The question was at which biaxial strain in the (001) plane the volume per atom of PaYO4 (I4_1/amd) would come to 13.222 Å³, with a tolerance of 0.040 Å³. Calculations with MACE-MPA-0+D3(BJ) in MACE were used to answer it. The available settings were 0, +1.5, +3 and +4.5 %, and no runs were made at other values.

The search began with a run at 0 % and a result of 12.934 Å³.

The value at that point was too low. Since stretching a crystal usually gives it more volume, the next run used +1.5 %, which gave 13.225 Å³.

The value fell within the tolerance around the target of 13.222 Å³, which ended the search.